The question is which of 8 crystals that contain iron reaches a maximum zone-centre phonon frequency without LO shift of 260 cm⁻¹ within 3 cm⁻¹. Calculations with r2SCAN in VASP address one candidate at a time.

The table below lists the volume per atom of every candidate, taken from earlier calculations.

```json
[
  {"candidate": "HfInFeCo", "structure": "F-43m", "volume per atom (Å³)": 14.703},
  {"candidate": "FeNi", "structure": "P4/mmm", "volume per atom (Å³)": 11.157},
  {"candidate": "ZrInFeCo", "structure": "F-43m", "volume per atom (Å³)": 15.020},
  {"candidate": "TiInFeCo", "structure": "F-43m", "volume per atom (Å³)": 13.577},
  {"candidate": "MnFe", "structure": "WC type", "volume per atom (Å³)": 10.120},
  {"candidate": "AlFe3", "structure": "Cu3Au type", "volume per atom (Å³)": 12.060},
  {"candidate": "VFeBi", "structure": "half-Heusler", "volume per atom (Å³)": 17.064},
  {"candidate": "MnAlFe2", "structure": "Heusler", "volume per atom (Å³)": 12.406}
]
```

The choice relies on earlier results for crystals that contain iron: where the volume per atom is larger, the maximum zone-centre phonon frequency without LO shift is mostly lower.

HfInFeCo is calculated first: 240 cm⁻¹. The value is too low. TiInFeCo, with a smaller volume per atom of 13.577 Å³, comes next and gives 258 cm⁻¹. This is the crystal that was sought. The search ends.